Here we look for a crystal among 14 crystals of space group R-3m with a density of 5.60 g/cm³, within 0.20 g/cm³, calculating the density with PET-OMAD-S in UPET candidate by candidate.

The table below gives the known mean atomic mass for each candidate.

| candidate | mean atomic mass (u) |
|---|---|
| NaBiS2 | 74.0 |
| Rb3Lu2P3 | 87.4 |
| HfTa3N4 | 97.2 |
| AgBiS2 | 95.2 |
| Li4NCl | 12.9 |
| TiNb4C2N3 | 48.6 |
| NaCd4As3 | 87.2 |
| Nb4CN3 | 53.2 |
| Mg3ZnSe4 | 56.8 |
| Mg2AsBr | 50.9 |
| ZnPbTe2 | 131.9 |
| SrP2C | 40.4 |
| Zn4C3 | 42.5 |
| CsBiS2 | 101.5 |

Earlier results for crystals of space group R-3m show that those with a higher mean atomic mass mostly have a higher density, which helps guide the choice. A first calculation for Mg3ZnSe4 yields a density of 4.77 g/cm³. Too low. Moving to a higher mean atomic mass, the next choice is NaBiS2 (74.0 u), which yields 5.23 g/cm³. From a straight line through the last two points, the target corresponds to a mean atomic mass of roughly 87.8 u. Among the remaining crystals, Rb3Lu2P3 with 87.4 u comes closest. It gives 3.74 g/cm³. Rb3Lu2P3 breaks the rule of thumb, moving away from the target. So the mean atomic mass is only a rough guide, and the search goes on from here. Since the result is below the target, a crystal with a higher mean atomic mass comes next. CsBiS2, at 101.5 u, gives 5.70 g/cm³. The result falls within the tolerance, so this crystal is the answer and no more candidates need checking.